**Searching tin-doped crystals for a crystal with a chosen substitution energy**

Which of 9 tin-doped crystals has a substitution energy of -2.01 eV, within 0.10 eV? To find out, the substitution energy is calculated with r2SCAN in the unnamed plane-wave code, one candidate at a time.

For every candidate, the change in volume per atom is known from previous calculations, as the following table shows.

```json
[
  {"candidate": "ScAlGa2O6", "crystal structure": "R3", "defect": "Sn-doped, cell of 40 atoms", "change in volume (%)": 4.377},
  {"candidate": "Sc4In3N7", "crystal structure": "C2/m", "defect": "Sn-doped, cell of 28 atoms", "change in volume (%)": -0.331},
  {"candidate": "BaBiO3", "crystal structure": "R-3", "defect": "Sn-doped, cell of 30 atoms", "change in volume (%)": -2.315},
  {"candidate": "Cu3PSe4", "crystal structure": "Pmn2_1", "defect": "Sn-doped, cell of 32 atoms", "change in volume (%)": 2.475},
  {"candidate": "GeTe", "crystal structure": "R3m", "defect": "Sn-doped, cell of 54 atoms", "change in volume (%)": 0.710},
  {"candidate": "InAs", "crystal structure": "zinc blende", "defect": "Sn-doped, cell of 32 atoms", "change in volume (%)": 0.993},
  {"candidate": "Pb2SeS", "crystal structure": "P4/mmm", "defect": "Sn-doped, cell of 32 atoms", "change in volume (%)": 0.213},
  {"candidate": "Al8SbAs7", "crystal structure": "C2", "defect": "Sn-doped, cell of 32 atoms", "change in volume (%)": 1.633},
  {"candidate": "Ti", "crystal structure": "P6/mmm", "defect": "Sn-doped, cell of 36 atoms", "change in volume (%)": 0.311}
]
```

In earlier calculations on tin-doped crystals, a larger change in volume per atom has mostly been accompanied by a higher substitution energy, which gives the search a sensible direction.

For Sn-doped InAs, the first crystal tried, the result is 1.25 eV. The value lies above the target. A smaller change in volume per atom is needed, and Sn-doped BaBiO3, with -2.315 %, gives -1.97 eV. That is within the tolerance, so this crystal is the one the search was looking for, found after two runs.